Target: an effective electron mass of 0.28 mₑ, within 0.01 mₑ, among 8 crystals that contain beryllium. Each candidate is calculated in turn with RPBE in SIESTA.

From earlier calculations, the candidates have the following band gaps.

| candidate | structure | band gap (eV) |
|---|---|---|
| ZnBe2Cd3Se5S | P3m1 | 0.814 |
| BeCdSeS | P3m1 | 1.102 |
| BeCd3Se2S2 | P3m1 | 1.187 |
| Be2HgS3 | P6_3mc | 1.070 |
| ZnBe3TeSe2S | Cm | 1.865 |
| ZnBe3Se3S | R3m | 2.864 |
| ZnBe3Te3S | R3m | 2.124 |
| Zn3Be3Se5S | P3m1 | 2.138 |

Earlier results for crystals that contain beryllium show that those with a larger band gap mostly have a larger effective electron mass, which guides the choice.

The search begins with ZnBe3Se3S, at 0.40 mₑ. This is too high, so a crystal with a smaller band gap is next: ZnBe3TeSe2S, at 1.865 eV. It gives 0.29 mₑ. With the target of 0.28 mₑ met within tolerance, this crystal ends the search. In total, two runs were made.